# Setting the mean nearest-neighbour distance of Cs2LiInI6 (P4/mmm) by pressure

The target is a mean nearest-neighbour distance of 3.0779 Å for Cs2LiInI6 (P4/mmm), within 0.0030 Å. I varied the pressure and calculated each setting with PBEsol in GPAW. The runs are limited to 0, 0.5, 1 and 2 GPa.

The first run, at 0 GPa, gives 3.0973 Å. Right now the value is too high. Since pressure usually brings the atoms closer together, I moved to 1 GPa. The value there is 3.0621 Å. The linear estimate from the last two runs is about 0.55 GPa. I used 0.5 GPa, the closest setting, and got 3.0790 Å. That is close enough to the target of 3.0779 Å, and I stopped there.